Tuning the lattice parameter a of W3MoO12 (I4mm) through the pressure

At what pressure does the lattice parameter a of W3MoO12 (I4mm) reach 7.553 Å, within 0.006 Å? Calculations with MACE-MPA-0 in MACE answer the question. The calculations could be run only at 0, 3, 6 and 12 GPa.

The search begins at 0 GPa, which gives 7.678 Å. The value stands too high at this point. Because pressure usually shortens the lattice parameters, the right move is clear. The search goes to 3 GPa. There it finds 7.646 Å.

Drawing a straight line through the last two results points to about 11.7 GPa. The closest setting we can use is 12 GPa. It gives 7.553 Å. The value falls within the tolerance. With three runs, the search is complete.